We want to find the pressure at which TiSiC2 (R3m) has a minimum optical phonon frequency of 162.2 cm⁻¹, to within 0.6 cm⁻¹. The calculations are done with PBEsol in VASP 6.6.1. In this protocol, the allowed settings are fixed to 0, 3, 6 and 12 GPa. Intermediate settings cannot be run.

The starting point is 0 GPa, with a result of 164.7 cm⁻¹. The first run used a setting at one end of the available range, and its result came out too high. Only settings on one side are left to try, so the next run uses 6 GPa. It gives 158.8 cm⁻¹. The last two runs, joined by a straight line, point to roughly 2.5 GPa. At 3 GPa, the nearest setting available, the result is 161.8 cm⁻¹. Since this value is within the tolerance, we stop here, after three runs.

The following table summarises the runs in the sequence in which they were performed.

| pressure (GPa) | min. optical phonon at Γ (cm⁻¹) |
|---|---|
| 0 | 164.7 |
| 6 | 158.8 |
| 3 | 161.8 |